# Selecting from crystals that contain carbon a crystal with a chosen elastic constant C44

Which of 12 crystals that contain carbon reaches an elastic constant C44 of 119 GPa, within 5 GPa, is settled by calculation. With PBEsol in VASP 6.6.1, the candidates are treated one at a time. Previous calculations provide the volume per atom for all candidates. They are shown in the table that follows.

| candidate | structure | volume per atom (Å³) |
|---|---|---|
| HfMoC2 | P-3m1 | 11.624 |
| NbCrC2 | P4/mmm | 9.941 |
| ThC | rock salt | 18.602 |
| ZrMoC2 | P-6m2 | 11.186 |
| TaSi2C3 | I-4m2 | 11.596 |
| Si7C | P-4m2 | 17.260 |
| Si4GeC5 | I-4 | 10.643 |
| Al4SeCN2 | I-42m | 13.154 |
| Zr2BC | P4/mmm | 13.467 |
| Zr3C2N | P-3m1 | 12.464 |
| Si5SnC6 | P3m1 | 11.221 |
| InFe3C | Pm-3m | 11.097 |

Within crystals that contain carbon, earlier results show a larger volume per atom mostly paired with a lower elastic constant C44, and this is what guides the choice here.

Starting with ThC, we find an elastic constant C44 of 78 GPa.

This is too low, so the next candidate should have a smaller volume per atom: Si7C, with a volume per atom of 17.260 Å³. It gives 81 GPa.

The value falls short, so we pick Zr2BC, whose volume per atom is smaller at 13.467 Å³. It yields 105 GPa.

A linear estimate from the last two results places the target near a volume per atom of 11.254 Å³. The closest candidate left is Si5SnC6, with 11.221 Å³. It yields 131 GPa.

A straight line through the last two results puts the target at a volume per atom of about 12.258 Å³. Of the remaining candidates, Zr3C2N comes nearest, at 12.464 Å³, and it gives 192 GPa.

Contrary to the rule of thumb, Zr3C2N lies further from the target. Evidently the volume per atom is not the whole story, and we continue. Since the value is too high, the next candidate is Al4SeCN2, with a larger volume per atom of 13.154 Å³. Its result is 118 GPa.

The result meets the target of 119 GPa within the tolerance, and this crystal is the one sought.